Target: an electron affinity of 3.83 eV within 0.08 eV, among 9 films with (11-20) faces. Each candidate was calculated individually with r2SCAN using the unnamed code. The structures used in these calculations had previously been relaxed with PBE. Earlier calculations give the following values of the band gap for the candidates.

```
candidate         crystal structure    film  band gap (eV)
AlInO3(11-20)                   R3m   9.8 Å           1.78
Si3GeSnC3(11-20)               P3m1   6.8 Å           0.46
GaIn4Sb5(11-20)                 R3m   4.6 Å           1.26
CdHgTeSe(11-20)                P3m1  11.4 Å           1.15
Pb4SeS3(11-20)                 R-3m  10.7 Å           0.43
Cd3TeS2(11-20)                P-3m1   4.0 Å           2.30
LaAgO2(11-20)              P6_3/mmc   9.6 Å           2.69
LiGaTe2(11-20)                  R3m   6.6 Å           1.36
ZrCdSeC(11-20)                 P3m1   6.0 Å           1.28
```

Within films with (11-20) faces, earlier results link a larger band gap to a smaller electron affinity in most cases. The candidates were chosen on this basis.

The search starts with ZrCdSeC(11-20), which gives 2.28 eV. The value lies below the target. Si3GeSnC3(11-20), whose band gap is smaller at 0.46 eV, was calculated next and gives 4.33 eV. Since the value exceeds the target, CdHgTeSe(11-20) was taken next because of its larger band gap of 1.15 eV. The result is 4.32 eV. This is above the target, so a crystal with a larger band gap was chosen next: GaIn4Sb5(11-20), whose band gap is 1.26 eV. It gives 3.79 eV. With this result within the tolerance, the search is complete. It required four runs.